**Search over biaxial strain in the (001) plane for a target volume per atom in AgMo (Cmmm)**

Sought here is the biaxial strain in the (001) plane that gives AgMo (Cmmm) a volume per atom of 15.693 Å³ within 0.020 Å³. The values come from PBEsol in VASP. At settings other than -1.6, -0.8, 0, +0.8 and +1.6 %, no runs can be done.

A first calculation at +1.6 % returns 15.932 Å³. The value so far is too high. Since stretching a crystal usually gives it more volume, the next run moves to +0.8 %, which gives 15.816 Å³.

A straight line through the last two runs reaches the target at about -0.05 %. The nearest available setting, 0 %, gives 15.693 Å³. The target of 15.693 Å³ is met within the tolerance, and the search is complete after three runs.